Al5GaSb4AsP (Pm): adjusting biaxial strain in the (100) plane to obtain a required mean nearest-neighbour distance

This brief records a search for the biaxial strain in the (100) plane that brings the mean nearest-neighbour distance of Al5GaSb4AsP (Pm) to 2.553 Å, to within 0.001 Å, using PET-OMat-S as implemented in UPET. Only the settings -0.75, 0, +0.75 and +1.5 % are accessible to the calculations.

The run at 0 % returns 2.544 Å. At this stage the result is too low. It is known that stretching a crystal usually moves its atoms apart. The search therefore moves to +0.75 %, where the value is 2.554 Å. With this result inside the tolerance, the search stops.